Aim: find which of 14 crystals that contain tantalum has a maximum zone-centre phonon frequency without LO shift of 455.3 cm⁻¹, within 20.0 cm⁻¹. The maximum zone-centre phonon frequency without LO shift is calculated with PET-MAD-S 1.6 in UPET, one candidate at a time. Table: volume per atom for each candidate, from earlier calculations.

```
candidate,volume per atom (Å³)
TiTaS2 (Imm2),15.10
Ti2TaVSi8 (C222),13.59
TaNb2C3 (R32),11.65
Ta2Nb2Mo2C3 (C2/m),13.43
ZrTa4W3C8 (R3m),11.05
HfTaSi2 (P2_1/m),15.86
TiTa2Nb3N6 (P3m1),10.68
TaWMoN3 (P3m1),10.35
Ta2GeSn (P3m1),22.48
Ta4CN2 (I4/mmm),12.02
Ta2Nb3C5 (R-3m),11.25
TaNbW2 (Pmmm),16.89
TiTa5Al2C4 (P3m1),13.11
K2TaNbO6 (Pm),12.93
```

For crystals that contain tantalum, earlier results link volume per atom and maximum zone-centre phonon frequency without LO shift. A larger volume per atom mostly comes with a lower maximum zone-centre phonon frequency without LO shift. The choice below follows this.

First candidate: Ta2Nb3C5. Its maximum zone-centre phonon frequency without LO shift comes out at 603.0 cm⁻¹. Above the target. Next candidate: Ta2Nb2Mo2C3, with a larger volume per atom of 13.43 Å³. Result: 652.6 cm⁻¹. The result for Ta2Nb2Mo2C3 moved away from the target. This goes against the rule of thumb. So the volume per atom is not all that counts. The search goes on. To bring the value down, TaNbW2 is chosen for its larger volume per atom (16.89 Å³). Result: 216.3 cm⁻¹. A linear estimate places the target near a volume per atom of 14.99 Å³. The next candidate is TiTaS2 (15.10 Å³), the closest of those remaining, with a result of 372.1 cm⁻¹. A straight line through the last two results puts the target at a volume per atom of about 14.14 Å³. Of the candidates left, Ti2TaVSi8 comes nearest with 13.59 Å³, and it gives 440.2 cm⁻¹. It meets the target of 455.3 cm⁻¹ within the tolerance. The search stops after five runs.